**Which number of layers gives SnO (P4/nmm) the minimum direct gap we want?**

Using PBE+D3(BJ) in Quantum ESPRESSO 7.5, I look for the number of layers at which the minimum direct gap of SnO (P4/nmm) equals 1.93 eV, within 0.07 eV. You can choose among 1, 2, 3 and 5 layers, since these are the settings at which runs can be done.

My first run, at 5 layers, gives 1.77 eV.

Because the first setting was already the last one available in its direction, a value that is too low leaves me with one side to search. I pick 3 layers and obtain 1.95 eV.

That is within the tolerance, which ends the search.